**Finding the biaxial strain in the (0001) plane that gives Zr6NiTe2 (P-62m) a wanted mean nearest-neighbour distance**

Using PBEsol in Quantum ESPRESSO, the mean nearest-neighbour distance of Zr6NiTe2 (P-62m) is calculated at several values of the biaxial strain in the (0001) plane until it comes to 2.809 Å, within 0.001 Å. Possible runs are restricted to the settings 0, +1.2, +2.4 and +3.6 %.

The first run, at 0 %, gives 2.792 Å.

So far the result is too low. From physics we know that stretching a crystal usually moves its atoms apart. Following that, the next run is at +2.4 %, which gives 2.809 Å. With 2.809 Å at +2.4 %, the target is met. In total two runs were made.